We seek a crystal with a maximum gap near the Fermi level of 4.0 eV, within 0.1 eV, among 10 point defects in crystals that contain lithium. Each candidate is calculated in turn with PBEsol, using the unnamed plane-wave code.

The table below lists the change in volume per atom for each candidate. These values come from earlier calculations.

```
candidate   crystal structure                      defect  change in volume (%)
KLi4NbO5                  P-1  Mo-doped, cell of 44 atoms                  −0.1
LiAuF6                    R-3  Ag-doped, cell of 32 atoms                  −0.7
LiNbO3                    R-3   K-doped, cell of 40 atoms                   5.5
LiHS                     Ama2  Pb-doped, cell of 48 atoms                   3.4
Li2O                     Pnma   P-doped, cell of 48 atoms                   7.5
LiNb3O8                  Cmcm  Pt-doped, cell of 48 atoms                  −0.7
LiTaO3                    R3c  Sc-doped, cell of 70 atoms                   0.7
NaLi4F5                I4/mmm  Cd-doped, cell of 50 atoms                   6.1
Li6BrClO2              P4/mmm  Ni-doped, cell of 30 atoms                   0.1
NaLiAg2Cl4               Pmm2  Cd-doped, cell of 32 atoms                   2.8
```

Earlier work on point defects in crystals that contain lithium links the change in volume per atom to the maximum gap near the Fermi level. Where the change in volume per atom is larger, the maximum gap near the Fermi level is mostly larger as well. This guides the selection.

For the first candidate, Mo-doped KLi4NbO5, the maximum gap near the Fermi level is 2.8 eV. The value falls short of the target, so the search moves to a larger change in volume per atom. The next candidate, Cd-doped NaLiAg2Cl4, has 2.8 %. It yields 1.2 eV. The rule of thumb fails for Cd-doped NaLiAg2Cl4, whose result lies further from the target. Other factors besides the change in volume per atom must play a role. The search proceeds. Since the result is too low, a candidate with a larger change in volume per atom is chosen. Cd-doped NaLi4F5 has a change in volume per atom of 6.1 % and gives 4.9 eV. A linear estimate based on the two most recent results suggests a change in volume per atom of about 5.3 %. The nearest remaining crystal is K-doped LiNbO3, whose change in volume per atom is 5.5 %. It gives 4.0 eV. This crystal meets the target of 4.0 eV within the tolerance. Four runs were needed in total.